**Setting the minimum direct gap of Sc2AlInO6 (R3) through the biaxial strain in the (0001) plane**

Goal: the biaxial strain in the (0001) plane at which Sc2AlInO6 (R3) has a minimum direct gap of 3.09 eV, within 0.03 eV. Calculations with LDA in CP2K. Structures were relaxed beforehand with PBE. Choice of setting is restricted to -2, -1, 0, +1 and +2 %.

Start at −2 %, giving 3.53 eV.

With the first run at an end of the range and its value too high, only one direction is left. Running −1 % gives 3.44 eV.

The last two points, joined by a straight line, give about +2.9 %. Closest available is +2 %, giving 2.91 eV.

A straight line through the last two runs reaches the target near +1.0 %. The nearest available setting is +1 %, which gives 3.11 eV.

The target of 3.09 eV is met within tolerance, so the search stops here.

All runs above are tabulated here in order of execution.

| strain (%) | minimum direct gap (eV) |
|---|---|
| −2 | 3.53 |
| −1 | 3.44 |
| 2 | 2.91 |
| 1 | 3.11 |